For GeS2 (I-42d), find the share of S replaced by Te at which the distance to the site's neighbours comes to 2.5659 Å within 0.0060 Å. Each run is a calculation with PBEsol in the unnamed plane-wave code. The setting must be one of 0, 3.12, 5 and 12.5 %, as no other runs are possible.

A first calculation at 3.12 % yields 2.5441 Å.

Too low so far. A second run at 12.5 %, needed to see the direction, gives 2.5648 Å. This meets the target: 12.5 % gives 2.5648 Å, after two runs.